The task is to find, among 11 crystals of space group Cm that contain oxygen, one whose density equals 7.495 g/cm³ to within 0.100 g/cm³. Candidates are calculated one after another with SevenNet-l3i5, using SevenNet. The mean atomic mass is already known for each candidate and is listed in the following table.

| candidate | mean atomic mass (u) |
|---|---|
| MgCoO2 | 29 |
| MgZn3O4 | 36 |
| In2SiGeO7 | 40 |
| Al2SiGeO7 | 24 |
| Zn2HgO3 | 63 |
| ScAl3O6 | 22 |
| Ga2SiGeO7 | 32 |
| ZrTiPb2O6 | 65 |
| ScGa2InO6 | 40 |
| Sr3Cu2PbO6 | 58 |
| ZrSi3O8 | 25 |

Among crystals of space group Cm that contain oxygen, previous calculations indicate that a higher mean atomic mass usually goes with a higher density. This trend informs which candidate to examine next.

The first candidate is In2SiGeO7, whose density comes out as 5.173 g/cm³. Too low, then. Moving to a higher mean atomic mass leads to ZrTiPb2O6 (65 u), for which the calculation returns 7.508 g/cm³. This crystal fulfils the requirement, and no further candidates need to be examined.